Here we search for the strain along [0001] under uniaxial stress that gives Si4SnC5 (R3m) a mean nearest-neighbour distance of 1.921 Å, with a tolerance of 0.002 Å, by running MACE-MPA-0 calculations in MACE. Runs are available at -1.6, -0.8, 0, +0.8 and +1.6 % and at no other settings.

To begin, we try 0 %. The result is 1.918 Å. It helps to recall that stretching a crystal usually moves its atoms apart. With the value too low, this points us toward +1.6 %, which gives 1.934 Å. The runs at 0 % and +1.6 % fall on either side of the target. We therefore try +0.8 %, which lies between them, and get 1.926 Å. None of the available settings gives a result within the tolerance. The target of 1.921 Å falls between the results for 0 % and +0.8 %, which are neighbours. The closest is 0 %, with 1.918 Å. Linear interpolation between the two results suggests the target would be met at about +0.30 %.